Here I determine the pressure at which AlBN2 (Pmm2) reaches a lattice parameter b of 6.04 Å, within 0.03 Å, by calculation with r2SCAN+rVV10 in VASP 6.6.1. Only the following settings can be computed: 0, 1.5, 3, 4.5 and 6 GPa.

I start at 0 GPa, which gives 6.25 Å. So far the value is too high. From physics, pressure usually shortens the lattice parameters. I therefore continue with 3 GPa, and the result is 5.89 Å. A linear estimate from the last two runs puts the target at about 1.7 GPa. I use the nearest setting, 1.5 GPa, and obtain 6.04 Å. I am now within the tolerance of the target and stop after three runs.